Using PBEsol in VASP, the maximum atomic spin moment is calculated for one candidate after another, in order to find which of 8 crystals that contain palladium reaches 1.014 μB within 0.090 μB.

The values of mean nearest-neighbour distance from earlier calculations are collected in the following table.

<table>
<tr><th>candidate</th><th>mean nearest-neighbour distance (Å)</th></tr>
<tr><td>FeNi2Pd (Pmm2)</td><td>2.4970</td></tr>
<tr><td>CoNi2Pd (F-43m)</td><td>2.4781</td></tr>
<tr><td>MnFeCo3Pd3 (Amm2)</td><td>2.5314</td></tr>
<tr><td>VNi2Pd3SiGe2 (Pm)</td><td>2.3916</td></tr>
<tr><td>Fe6Co5Pd (Pmmm)</td><td>2.4267</td></tr>
<tr><td>MnPdGe (P-62m)</td><td>2.5457</td></tr>
<tr><td>Fe2Ni2Pd3Pt (Amm2)</td><td>2.5732</td></tr>
<tr><td>Ni5Pd2 (C2/m)</td><td>2.5176</td></tr>
</table>

The choice is guided by earlier results for crystals that contain palladium: where the mean nearest-neighbour distance is larger, the maximum atomic spin moment is mostly larger as well.

The first candidate is MnFeCo3Pd3, whose maximum atomic spin moment comes out as 3.397 μB.

As the value exceeds the target, the next candidate should have a smaller mean nearest-neighbour distance. This is VNi2Pd3SiGe2, at 2.3916 Å, which gives 1.002 μB.

As this agrees with the target value of 1.014 μB within the tolerance, this crystal is the one sought.